In this example we search among 15 crystals that contain aluminium. The goal is a minimum optical phonon frequency of 41.6 cm⁻¹, within 5.0 cm⁻¹. We run PBEsol calculations in the unnamed code, one candidate after another.

For each candidate, the volume per atom has been calculated before. These values are collected below.

```
candidate   structure  volume per atom (Å³)
AlGa2Sb2As     C222_1                26.571
Al3InSb4         Pmm2                30.410
AlB5As2P4        P3m1                13.473
GaAlSb2         I-42d                28.862
Al5GaP3N3        P3m1                14.914
Al5CoRu4       P4/mmm                12.843
Zr2AlRh4Sb       R-3m                16.207
ZnAlIr4B4        C2/m                11.082
TiAlCoPt         P4mm                13.565
LiAl            Fd-3m                15.775
ZrAlCN            R3m                10.831
AlIn2SbAs2         Cm                28.186
Al2SbP          P-4m2                24.479
AlCoNiIr         Pmmm                11.986
MnAlNiIr         Pmmm                12.742
```

We can use earlier results for crystals that contain aluminium. In these, a larger volume per atom usually comes with a lower minimum optical phonon frequency. So the volume per atom helps us choose. Let us begin with AlB5As2P4. Its minimum optical phonon frequency is 73.3 cm⁻¹. The value lies above the target. The next candidate should have a larger volume per atom. LiAl has 15.775 Å³, and it gives 272.0 cm⁻¹. Here the rule of thumb fails. LiAl moved us away from the target. The volume per atom does not explain everything. We continue. With the value above the target, Al3InSb4 is chosen for its larger volume per atom of 30.410 Å³. It yields 43.6 cm⁻¹. That is a match. The crystal meets the target of 41.6 cm⁻¹, and the search ends after three runs.